At what biaxial strain in the (0001) plane does the mean nearest-neighbour distance of SiGe3 (P3m1) come to 2.4187 Å, within 0.0010 Å? Calculations with Tersoff in LAMMPS 22 Jul 2025 answer this. The available settings are limited to -1.5, -0.75, 0, +0.75 and +1.5 %.

Our first try is at 0 %, which gives 2.4118 Å. Our current value is too low, and stretching a crystal usually moves its atoms apart. The search therefore moves to +1.5 %, which gives 2.4251 Å. The last two runs, joined by a straight line, put the target at roughly +0.78 %. At +0.75 %, the closest setting to that, the result is 2.4190 Å. The result is close enough to the target, so we are done after three runs.

The following table gathers every run described so far, listed in the order they were made.

| strain (%) | mean nearest-neighbour distance (Å) |
|---|---|
| 0 | 2.4118 |
| 1.5 | 2.4251 |
| 0.75 | 2.4190 |